The task: find the share of N replaced by P at which BN (zinc blende) has a volume per atom of 11.79 Å³, within 0.30 Å³. We use PBE in Quantum ESPRESSO 7.5 for each run. Pick from 0, 25, 50, 75 and 100 %. Those are the only settings we can run.

The first try is at 50 %, and it gives 8.76 Å³.

We are below the target, but one run gives no direction. The second run, at 25 %, gives 7.38 Å³.

This step took us further from the target. The next setting is 100 %, on the other side. There we get 11.75 Å³.

This is close enough to the target of 11.79 Å³, and we stop after three runs.